### Crystals that contain indium: selection by band gap

Using r2SCAN in the unnamed code, the band gap is calculated for candidates from a set of 13 crystals that contain indium, one after another, until one reaches 0.61 eV within 0.10 eV. For each candidate, the mean nearest-neighbour distance has already been calculated. These values are given in the table that follows.

```
candidate,mean nearest-neighbour distance (Å)
AlInO3 (I4/mcm),1.9338
GaIn5N6 (P3m1),2.1026
In5Sn (R32),3.2788
InBO3 (R-3c),1.5354
YGaIn2O6 (R3),2.0556
Ga3In2N5 (R-3m),2.1724
Al2InSb3 (Imm2),2.6952
ZnInCuSb2 (Pmmm),2.7344
AlGaInAs3 (P6_3mc),2.4866
GaInAsP (Pmc2_1),2.4346
Ga2InN3 (C222),1.9908
Al3InO6 (R3),1.8921
Ba2VInO6 (P4/mmm),2.1320
```

The choice is guided by earlier results for crystals that contain indium, in which a larger mean nearest-neighbour distance was mostly accompanied by a smaller band gap.

1. The first candidate is ZnInCuSb2, whose band gap comes out as 0.00 eV.
2. Since the result is below the target, a crystal with a smaller mean nearest-neighbour distance is chosen next. This is AlGaInAs3, whose mean nearest-neighbour distance is 2.4866 Å, and its result is 0.59 eV.

Since this result is within the tolerance of the target value, the search among the candidates is complete.